# A crystal with the wanted bulk modulus among crystals that contain carbon

The question was which of 16 crystals that contain carbon has a bulk modulus of 179.7 GPa, within 7.0 GPa. I calculated the bulk modulus one candidate at a time with PET-MAD-S 1.6 in UPET 0.3.1.

Earlier calculations already give the formation energy of every candidate, listed below.

| candidate | structure | formation energy (eV/atom) |
|---|---|---|
| NaSr2CBr | P4mm | -0.390 |
| ZrNb4C2N3 | R-3m | -1.049 |
| Si2C | Cm | 0.214 |
| ZrHfSi2C4 | Cm | -0.193 |
| Ti4AlInC2 | P-6m2 | -0.824 |
| ZrHf5C2N4 | C2/m | -1.709 |
| Ti2VCN2 | Imm2 | -1.475 |
| HfTa2NbC4 | Cm | -0.841 |
| Nb5MoB3C3 | P3m1 | -0.543 |
| NbV2CN2 | Pm | -0.836 |
| Ti4CN3 | Pmmm | -1.785 |
| TaNbC2 | P3m1 | -0.717 |
| Si3Ge3Sn2C2 | R3m | 0.463 |
| Hf3C2N | C2/m | -1.462 |
| Hf3TaWC5 | Imm2 | -0.813 |
| Ta2SiGe2PbC2 | P2 | 0.395 |

To choose, I relied on what earlier results show for crystals that contain carbon: where the formation energy is higher, the bulk modulus is mostly lower.

Starting with Ti2VCN2, I got a bulk modulus of 266.1 GPa.

To bring the value down, I chose TaNbC2, with a higher formation energy of -0.717 eV/atom, and it gave 238.1 GPa.

Too high, so I picked ZrHfSi2C4, whose formation energy of -0.193 eV/atom is higher. Its result was 175.8 GPa.

This one fits, and the search ended after three runs.